For YNbO4 (Cmmm), the task is to locate the pressure that gives a minimum direct gap of 2.906 eV, with a tolerance of 0.008 eV. The runs are done with r2SCAN in GPAW. We cannot choose the setting freely, because runs are possible only at 0, 3, 6 and 12 GPa.

The search begins at 3 GPa, where the value is 2.942 eV. We are above the target, and with only one run the way forward is not clear. At 0 GPa the value is 2.904 eV. With this value inside the tolerance, the search is complete after two runs. Interpolating between the calculated points gives about 0.16 GPa as the setting for exactly 2.906 eV.